Using PET-OMat-S in UPET, the longitudinal speed of sound is calculated for one candidate after another, in order to find which of 8 crystals of two elements reaches 3.4 km/s within 0.1 km/s. The mean nearest-neighbour distance of each candidate is known from earlier calculations and is listed below.

| candidate | structure | mean nearest-neighbour distance (Å) |
|---|---|---|
| MnPt3 | Cu3Au type | 2.77 |
| VRu | CsCl type | 2.60 |
| AlN | P6_3/mmc | 1.91 |
| HgPt | P4/mmm | 2.91 |
| ZrO2 | I4/m | 2.00 |
| MnCr5 | Cmmm | 2.46 |
| Zn4Ni | Im-3m | 2.40 |
| Ni3Pd | I4/mmm | 2.57 |

The choice is guided by earlier results for crystals of two elements: where the mean nearest-neighbour distance is larger, the longitudinal speed of sound mostly takes a smaller value.

The first candidate is HgPt, whose longitudinal speed of sound comes out as 3.2 km/s.

Since the value is too low, a candidate with a smaller mean nearest-neighbour distance is chosen, namely VRu (2.60 Å). The calculation gives 5.9 km/s.

The value is too high. Taking MnPt3 next, whose mean nearest-neighbour distance is 2.77 Å and thus larger, gives 4.0 km/s.

Since the required mean nearest-neighbour distance should lie between 2.77 Å and 2.91 Å, as the results and the guiding rule indicate, and since no untried candidate has a mean nearest-neighbour distance in that interval, the search closes without a result. The closest value found was HgPt's, 3.2 km/s.